**Selection of a crystal from crystals with the zinc-blende structure by its Young's modulus**

The aim is to find which of 8 crystals with the zinc-blende structure has a Young's modulus of 63.38 GPa within 6.00 GPa. Calculations with revPBE in SIESTA 5.4.2 treat the candidates one after the other.

We list the mean nearest-neighbour distance of all candidates, taken from earlier calculations, in the table below.

| candidate | mean nearest-neighbour distance (Å) |
|---|---|
| ZnSe | 2.532 |
| TaC | 2.098 |
| SiC | 1.908 |
| InAs | 2.715 |
| SiGe | 2.458 |
| TiN | 2.001 |
| ZnO | 2.012 |
| GaAs | 2.531 |

The choice of candidates follows a trend seen in earlier results for crystals with the zinc-blende structure. In these, a larger mean nearest-neighbour distance usually comes with a lower Young's modulus. We start with TiN and obtain a Young's modulus of 207.42 GPa. This is too high, so we turn to a crystal with a larger mean nearest-neighbour distance: GaAs, with a mean nearest-neighbour distance of 2.531 Å, gives 96.33 GPa. A straight line through the last two results puts the target at a mean nearest-neighbour distance of about 2.688 Å. Of the remaining candidates, InAs comes closest (2.715 Å) and gives 62.76 GPa. This crystal is therefore the one we look for, and the search ends.